# Target volume per atom of Ga3Ni2 (P-3m1): scan over biaxial strain in the (0001) plane

We searched for the biaxial strain in the (0001) plane that brought the volume per atom of Ga3Ni2 (P-3m1) to 13.78 Å³, within 0.04 Å³, using PBEsol calculations in the unnamed code. Runs were limited to -1, 0, +1 and +2 %, and the answer was sought among these settings only.

At +2 %, the first calculation gave 13.90 Å³. The result was too high, and it is known that stretching a crystal usually gives it more volume. The search therefore moved to +1 %, which gave 13.70 Å³. Both +1 % and +2 % were run, and their results bracketed 13.78 Å³ without either falling inside the tolerance. The nearer one was +1 %, which gave 13.70 Å³. Joining the two results by a straight line suggested that the target would be met at about +1.4 %.